The aim here is to find the biaxial strain in its plane at which the mean nearest-neighbour distance of MoTeSe (single layer) comes to 2.628 Å, within 0.003 Å. Each step is a Stillinger-Weber calculation run in LAMMPS 22 Jul 2025. Since calculations could be done at -2.4, -1.2, 0, +1.2 and +2.4 % only, the question must be answered among these values.

A first calculation at 0 % yields 2.611 Å.

Because stretching a crystal usually moves its atoms apart and the current value is too low, the search moves to +2.4 %. The result there is 2.643 Å.

A straight line through the last two runs reaches the target at about +1.3 %. The nearest available setting is +1.2 %, which gives 2.627 Å.

We have thus reached 2.628 Å within the tolerance, and the search finishes here.

The following table summarises each run in turn, from first to last.

```
strain (%),mean nearest-neighbour distance (Å)
0,2.611
2.4,2.643
1.2,2.627
```